This entry identifies which of 9 crystals of the CdI2 type that contain tellurium has a Fermi velocity of 4.53 ×10⁵ m/s, within 0.08 ×10⁵ m/s. It calculates the Fermi velocity for one candidate at a time with LDA in Elk 10.4.9. A separate method, PBE+D3(BJ), supplies the relaxed crystal structures used here. Below, the table shows the mean atomic mass of each candidate, available beforehand.

| candidate | mean atomic mass (u) |
|---|---|
| PtTe2 | 150.09 |
| HfTe2 | 144.56 |
| VTe2 | 102.05 |
| IrTe2 | 149.14 |
| NbTe2 | 116.04 |
| PdTe2 | 120.54 |
| TiTe2 | 101.02 |
| RhTe2 | 119.37 |
| ZrTe2 | 115.47 |

The search relies on a trend from earlier results for crystals of the CdI2 type that contain tellurium: where the mean atomic mass is higher, the Fermi velocity is mostly higher as well.

The first result, for RhTe2, is 6.58 ×10⁵ m/s. The value is too high, so TiTe2, with a lower mean atomic mass of 101.02 u, comes next and gives 4.53 ×10⁵ m/s. This crystal is the one the search looks for, so the search stops here.